# Finding a crystal with a chosen minimum direct gap among crystals that contain silicon

The question in this section is which of 8 crystals that contain silicon has a minimum direct gap of 3.18 eV, to within 0.09 eV. The minimum direct gap was calculated one candidate at a time with r2SCAN+rVV10 in VASP. Before these calculations, the structures were relaxed using a different method, r2SCAN. The mean atomic mass of each candidate is already known and is listed in the table below.

| candidate | mean atomic mass (u) |
|---|---|
| Si3GeO8 (Pmmm) | 23.74 |
| Zr2HfSiO8 (Amm2) | 43.08 |
| Hf2SiGeO8 (I-4) | 48.81 |
| SiO2 (rutile) | 20.03 |
| SiGe (P6_3mc) | 50.36 |
| HfSi2GeO8 (Immm) | 36.27 |
| ZnSiO3 (R-3) | 28.29 |
| SnSiO4 (I4_1md) | 35.13 |

Among crystals that contain silicon, previous results show that the minimum direct gap is mostly smaller where the mean atomic mass is higher, so the choice was guided by the mean atomic mass. The search started with SiGe, giving a minimum direct gap of 0.62 eV. The value is below the target, so the next candidate has a lower mean atomic mass. This is SnSiO4 (35.13 u), which gives 3.24 eV. SnSiO4 meets the target with 3.24 eV, so the search ended after two runs.